**Finding a crystal with a wanted maximum instantaneous d-shell moment among crystals that contain oxygen**

We calculate the maximum instantaneous d-shell moment of 11 crystals that contain oxygen with PBEsol+DMFT in w2dynamics, one candidate at a time, until one comes within 0.080 μB of 2.625 μB. The structures used here were relaxed beforehand with HSE06. The DMFT results are for the paramagnetic state at 600 K. From earlier calculations, the maximum lasting d-shell moment of every candidate is already known:

| candidate | structure | max. lasting moment of a d shell (μB) |
|---|---|---|
| NbAlO4 | C2/m | 0.00 |
| TiZn2SnO6 | R3 | 0.00 |
| TiGeO4 | I-4 | 0.04 |
| Mg2HfTiO6 | R3 | 0.00 |
| Ba2RuBO6 | Fm-3m | 2.26 |
| CaNiO2 | Cmcm | 1.79 |
| RuPb2BiO6 | Fm-3m | 2.41 |
| SrMnWO6 | P312 | 2.94 |
| NaFeSb2O6 | R3 | 4.71 |
| Sr2ScRuO6 | Fm-3m | 2.32 |
| ZrNiO3 | R-3 | 1.88 |

Earlier results for crystals that contain oxygen show that those with a larger maximum lasting d-shell moment mostly have a larger maximum instantaneous d-shell moment. This guides which candidate to try next.

We start with NaFeSb2O6, which gives 4.735 μB. That is too high, so we move to a crystal with a smaller maximum lasting d-shell moment: ZrNiO3, at 1.88 μB. It gives 1.917 μB. Drawing a straight line through the two latest results, we expect the target near a maximum lasting d-shell moment of 2.59 μB. The closest remaining candidate is RuPb2BiO6 (2.41 μB), which gives 2.721 μB. From the last two results, a linear estimate gives a maximum lasting d-shell moment of about 2.35 μB. Sr2ScRuO6, at 2.32 μB, is the closest remaining candidate, and the calculation gives 2.635 μB. This is the crystal we were looking for, and the search ends here.